This search asks which of 10 crystals that contain gallium reaches a band gap of 2.65 eV, within 0.10 eV. We use r2SCAN0 in VASP 6.6.1 and calculate one candidate at a time. Before these calculations, the structures had been relaxed with another method, r2SCAN.

Here are the candidates with their mean atomic mass, which is known in advance.

```
candidate           mean atomic mass (u)
BaHfGa2O6 (P4/mmm)                  55.1
VGaO4 (P2/c)                        30.8
Ga3As2N (Cmc2_1)                    62.2
Y6ScGaN8 (P2/m)                     47.5
GaIn4Sb5 (I-4)                     113.8
AlGa2Sb3 (I-4m2)                    88.6
Ga2InAsP2 (Cc)                      65.2
Cs3RbGa4S8 (C2)                     63.7
Ga2CuAgSe4 (P1)                     78.3
AlGa2N3 (Imm2)                      34.7
```

Our choice was guided by earlier results for crystals that contain gallium, which show that those with a higher mean atomic mass mostly have a smaller band gap. We start with BaHfGa2O6. Its band gap is 4.19 eV. That is too high. The next candidate should have a higher mean atomic mass, so we choose Ga2CuAgSe4, with 78.3 u, and obtain 0.89 eV. From a linear estimate based on the last two results, a mean atomic mass of about 65.9 u should reach the target. The best match left is Ga2InAsP2, at 65.2 u, which gives 2.65 eV. We can stop here, since Ga2InAsP2, at 2.65 eV, is close enough to 2.65 eV. The search took three runs.